Calculations with PBE in VASP are used to find the biaxial strain in the (010) plane at which the in-plane stress of VWO4 (P2_1/c) comes to 3.39 GPa, within 0.30 GPa. Calculations can be run only at the settings -1.6, -0.8, +0.8 and +1.6 %, so the answer has to be taken from among these values.

Starting at -1.6 %, the calculation gives -2.77 GPa. Here the value is too low, and more stretching needs more tensile stress. This points to +0.8 % as the next setting, which yields 1.71 GPa. Drawing a straight line through the two latest points puts the target at roughly +1.70 %. At +1.6 %, the nearest available setting, the result is 3.41 GPa. The target of 3.39 GPa is met at +1.6 %, with a value of 3.41 GPa, after three runs.